The biaxial strain in the (001) plane is to be found at which HfTiIr2Si4 (Pm) has a volume per atom of 14.629 Å³, within 0.020 Å³. Calculations are done with PBEsol in the unnamed code. Only the settings -2, -1, 0, +1 and +2 % can be used for runs.

The first run is made at 0 %. Result: 14.504 Å³. So far the result is too low. It is known that stretching a crystal usually gives it more volume. The next setting was therefore +1 %, which gave 14.621 Å³. The target of 14.629 Å³ is met within the tolerance. The search is complete after two runs.